Finding the biaxial strain in the (11-20) plane that gives Ag (hcp) a desired density

For Ag (hcp), the biaxial strain in the (11-20) plane is sought at which its density comes to 10.59 g/cm³, within 0.01 g/cm³, by means of PBEsol calculations performed with SIESTA. Calculations are available only at -1.5, -0.75, 0, +0.75 and +1.5 %, so the answer can be given only in terms of these settings.

A first calculation at +0.75 % gives a value of 10.56 g/cm³.

The value obtained so far is too low, and since stretching a crystal usually lowers its density, the next run was placed at 0 %, which gave 10.63 g/cm³.

The search ends without a setting that meets the tolerance. The target of 10.59 g/cm³ lies between the results at the neighbouring settings 0 % and +0.75 %, yet neither comes close enough, the nearer being +0.75 % with 10.56 g/cm³. A straight line between the two results would reach the target at about +0.43 %.